Screening crystals that contain tin by density of states near the Fermi level

We want to find, among 10 crystals that contain tin, a crystal whose density of states near the Fermi level is 0.39 states/eV per atom, allowing 0.01 states/eV per atom. The density of states near the Fermi level is calculated for one candidate after another with r2SCAN+SOC in VASP. For the structures themselves we relied on a previous relaxation with PBE.

The table below lists the known mean atomic mass of each candidate.

| candidate | mean atomic mass (u) |
|---|---|
| Ge5Sn (P3m1) | 80.31 |
| SiGe4Sn3 (P3m1) | 84.34 |
| LiPt2Sn (P6_3/mmc) | 128.95 |
| NaSn2As2 (R-3m) | 82.05 |
| Ge7Sn (Pmm2) | 78.39 |
| GeSn (Fmmm) | 95.67 |
| NbGe2Sn (P-4m2) | 89.22 |
| Sn3Sb5 (P4mm) | 120.62 |
| LiMgSn (P6_3/mmc) | 49.98 |
| Ge3Sn (P3m1) | 84.15 |

For crystals that contain tin, earlier results suggest that where the mean atomic mass is higher, the density of states near the Fermi level is mostly higher as well. That points us toward the next candidate.

The search begins with LiMgSn, whose density of states near the Fermi level turns out to be 0.33 states/eV per atom. We are below the target, so we move to a higher mean atomic mass and take Ge7Sn (78.39 u). The result is 0.02 states/eV per atom. The result for Ge7Sn moved away from the target, against the rule of thumb, so the mean atomic mass is not all that counts. We continue with the search. Since the value is too low, we pick a candidate with a higher mean atomic mass. That is Sn3Sb5, at 120.62 u, which yields 0.24 states/eV per atom. Since the value is too low, we pick a candidate with a higher mean atomic mass. That is LiPt2Sn, at 128.95 u, which yields 0.38 states/eV per atom. This is the crystal we were looking for, and the search ends here.